Finding the biaxial strain in its plane that gives WS2 (single layer) a target mean nearest-neighbour distance

We want to find the biaxial strain in its plane at which WS2 (single layer) has a mean nearest-neighbour distance of 2.406 Å, to within 0.001 Å, using PBEsol in VASP 6.6.1. Only the settings 0, +1, +2 and +4 % are available for runs, so the search is limited to these.

A first run at 0 % comes out at 2.399 Å. Our current value is too low. Physics points the way here: stretching a crystal usually moves its atoms apart. Following that, we moved to +2 % and obtained 2.413 Å.

A linear estimate based on the last two runs suggests about +1.0 %, so the next run is at +1 %, which comes out at 2.406 Å. With that, the result sits within the tolerance of the target, and the search closes after three runs.